Among 13 crystals that contain nitrogen, one is sought whose density equals 9.263 g/cm³ within 0.300 g/cm³. The candidates are calculated one after the other with PBE in SIESTA 5.4.2. The following table gives the mean atomic mass of all candidates, as known beforehand.

```
candidate,structure,mean atomic mass (u)
Zr3N2,R-3c,60.34
AlGa2N3,Cm,34.74
ZrHf3N4,Pm-3m,85.34
ZrHf2Ti2N5,Cm,61.40
VWN2,P-6m2,65.70
Zn4SiGe2SnN8,P1,41.60
TiN,NiAs type,30.94
W2N,CdI2 type,127.23
Y2Sc5N7,C2/m,35.76
Cd3BiAs2N,P-6m2,101.44
In4As3N,P-43m,87.26
GaInN2,R-3m,53.14
VMo2N3,P-3m1,47.48
```

Earlier results for crystals that contain nitrogen show that those with a higher mean atomic mass mostly have a higher density. This guides the choice of candidates.

For W2N, the first candidate, the calculation gives 16.971 g/cm³. As the value exceeds the target, the next candidate should have a lower mean atomic mass. This is VWN2, at 65.70 u, which gives 11.372 g/cm³. The last two results suggest, by a linear estimate, a mean atomic mass of about 42.52 u. Zn4SiGe2SnN8 is closest among those left, at 41.60 u. It yields 5.722 g/cm³. The last two results, joined by a straight line, point to a mean atomic mass of about 56.70 u. The nearest candidate left is GaInN2 (53.14 u), which gives 7.626 g/cm³. A straight line through the last two results puts the target at a mean atomic mass of about 63.06 u. Of the crystals left, ZrHf2Ti2N5 comes nearest, with 61.40 u. It gives 9.151 g/cm³. This crystal is therefore the one sought, and the search ends.